Among 9 crystals of space group P3m1 that contain sulfur, we look for a Debye temperature of 277.53 K, to within 4.00 K, running MACE-MPA-0 in MACE for one candidate after another.

The table below lists the mean atomic mass of each candidate, which is already known.

| candidate | mean atomic mass (u) |
|---|---|
| BeCd5Se3S3 | 75 |
| MgSnPbS3 | 74 |
| Mg2ZnS3 | 35 |
| Zn3HgSeS3 | 71 |
| Be3HgSeS3 | 50 |
| Zn8TeSe3S4 | 63 |
| Mg2Zn2SeS3 | 44 |
| MgZnCdS3 | 50 |
| Zn6TeSe4S | 72 |

Earlier results for crystals of space group P3m1 that contain sulfur show that those with a higher mean atomic mass mostly have a lower Debye temperature. This guides the choice.

With BeCd5Se3S3 as the starting point, the result is 199.44 K.

That is too low, so a crystal with a lower mean atomic mass is next: Be3HgSeS3, whose mean atomic mass is 50 u. It gives 354.56 K.

Drawing a straight line through the last two points suggests a mean atomic mass of roughly 62 u, so Zn8TeSe3S4 (63 u) is next. It gives 277.40 K.

That matches the target of 277.53 K, so this is the crystal the search was looking for. Total: three runs.